## Controlling the band gap of AlCu2BS4 (I-4) through the biaxial strain in the (001) plane

The question is at which biaxial strain in the (001) plane the band gap of AlCu2BS4 (I-4) reaches 3.45 eV, within 0.01 eV. Calculations with HISS in the unnamed plane-wave code provide the answer. Calculations are available only at -0.8, 0, +0.8 and +1.6 %, so the search is confined to these settings.

The value obtained at 0 %, the starting point, is 3.49 eV. The result lies above the target. To find out which way to go, a further run at -0.8 % was performed, which gives 3.54 eV.

Drawing a straight line through the last two points suggests a setting of about +0.64 %. The calculation at +0.8 %, the nearest possible value, gives 3.45 eV. That result falls within the tolerance, which brought the search to an end.